# Finding the biaxial strain in the (100) plane that gives Ca2SiO4 (I4/mmm) the minimum optical phonon frequency we want

We want to find the biaxial strain in the (100) plane at which Ca2SiO4 (I4/mmm) has a minimum optical phonon frequency of 193.1 cm⁻¹, give or take 0.8 cm⁻¹. To get there, we run PBEsol in Quantum ESPRESSO 7.5. We can only run it at -1, 0, +1 and +2 %, so those are the settings to pick from.

Our first run is at -1 %, and it comes out at 197.0 cm⁻¹.
Here the first run already used the outermost setting and landed too high. With only one side left to try, we take +1 %, and the result is 187.3 cm⁻¹.
A linear estimate based on the last two runs says about -0.2 %. The nearest setting we have is 0 %, giving 193.1 cm⁻¹.
This result meets the target within the tolerance, and with three runs made, we're finished.